### A survey of crystals that contain indium for a chosen density

Which of 9 crystals that contain indium has a density of 4.78 g/cm³, within 0.09 g/cm³? To find out, the density is calculated for one candidate at a time with PBEsol in VASP 6.6.1. Below, the candidates are listed together with their mean atomic mass, which is already known.

```
candidate   structure  mean atomic mass (u)
GaInAs2            P1                    84
Ga3InP4         P-43m                    56
InSb        CsCl type                   118
Rb2InBiF6        I4/m                    61
BaInGe           P3m1                   108
InP              Imm2                    73
GaIn3N4            Cm                    59
AlGaInBAs4         P1                    65
InCl             Cmcm                    75
```

The choice of candidates is guided by what earlier results show for crystals that contain indium, namely that those with a higher mean atomic mass mostly have a higher density.

Our first calculation is for AlGaInBAs4, and it returns a density of 5.02 g/cm³. Since the value lies above the target, we turn to a crystal with a lower mean atomic mass, namely Rb2InBiF6 with 61 u, and obtain 4.82 g/cm³. Because this result meets the target of 4.78 g/cm³ within the tolerance, this crystal is the one the search was after.